You wanted to know at which pressure LiCuAgS2 (I-4m2) has a volume per atom of 15.33 Å³, to within 0.07 Å³. I ran PBEsol in GPAW at several settings to find out. Only 0, 2, 4 and 8 GPa are available as settings for these runs.

At 0 GPa, the first result was 15.72 Å³. With the current value too high, and given that pressure lowers the volume per atom, the sensible next step was 4 GPa. It produced 14.90 Å³. Going by a straight line through the last two points, about 1.9 GPa should hit the target. The nearest setting, 2 GPa, gave 15.28 Å³. With that, the target of 15.33 Å³ is met within the tolerance, and the search is done.

In case it helps, the table below has each of these runs, in the order they were made.

```
pressure (GPa)  volume per atom (Å³)
0                              15.72
4                              14.90
2                              15.28
```